Mean nearest-neighbour distance of TaW2 (Fmmm) as a function of strain along [001] under uniaxial stress

For TaW2 (Fmmm), the aim is a mean nearest-neighbour distance of 2.7729 Å within 0.0030 Å, reached by varying the strain along [001] under uniaxial stress. The runs use MACE-MPA-0 in MACE. Calculations are available only at the settings -2.4, -1.2, 0, +1.2 and +2.4 %.

Starting at 0 %, the calculation returns 2.7539 Å. Physical reasoning fixes the next step. The present value is too low, and stretching a crystal usually moves its atoms apart, so the search continues with +2.4 %, giving 2.7713 Å. The target of 2.7729 Å is thereby met within the tolerance, and the search ends after two runs.